The aim here is to find the pressure at which ZnCdH2F2 (Cmmm) has a lattice parameter c of 3.017 Å, within 0.010 Å, using PBEsol calculations in VASP 6.6.1. The workflow supports runs at the following settings only: 0, 5, 10 and 15 GPa.

Starting at 0 GPa gives a value of 3.175 Å.

Because pressure usually shortens the lattice parameters and the current value is too high, the workflow selects 10 GPa as the next setting. It returns 3.010 Å.

This lies within the tolerance, so the search ends.

An interpolation between the runs puts the exact target of 3.017 Å at roughly 9.58 GPa.